At what strain along [001] under uniaxial stress does the volume per atom of AlGaInSb3 (Cm) equal 31.13 Å³ to within 0.03 Å³? This is determined by HSE06 calculations in the unnamed plane-wave code. The set of permitted settings is restricted to -3, -1.5, 0, +1.5 and +3 %.

The first run, at 0 %, gives 30.98 Å³. The current result is too low, and stretching a crystal usually gives it more volume. The search therefore moves to +3 %. Result: 31.33 Å³. A straight line through the two most recent runs puts the target at roughly +1.3 %. The next run uses +1.5 %, the closest possible setting, and yields 31.15 Å³. The result lies within the tolerance, so the search ends here.